A wanted band gap among crystals that contain caesium

Which of 10 crystals that contain caesium has a band gap of 1.8 eV, within 0.2 eV? The band gap is calculated with r2SCAN in VASP, one candidate at a time. Earlier calculations give the following values of formation energy for the candidates.

| candidate | formation energy (eV/atom) |
|---|---|
| CsPt2Te3 (R-3m) | -0.73 |
| CsAgCl2 (P4/nmm) | -1.46 |
| CsLuSeS (P2_1/m) | -2.02 |
| CsSb (P2_1/c) | -0.61 |
| CsNaCl2 (Cmcm) | -2.15 |
| CsS (P-62m) | -1.13 |
| Cs3AlF6 (Fm-3m) | -3.43 |
| Cs3As (Fm-3m) | -0.39 |
| CsK2Bi (Heusler) | -0.53 |
| CsRb2ScF6 (I4/m) | -3.53 |

Earlier results for crystals that contain caesium show that those with a higher formation energy mostly have a smaller band gap. This guides the choice of the next candidate.

We start with CsPt2Te3. Its band gap comes out as 0.8 eV. The result is too low. We move to a crystal with a lower formation energy, CsS (-1.13 eV/atom), which gives 1.9 eV. Since this lies within the tolerance, the search ends with this crystal.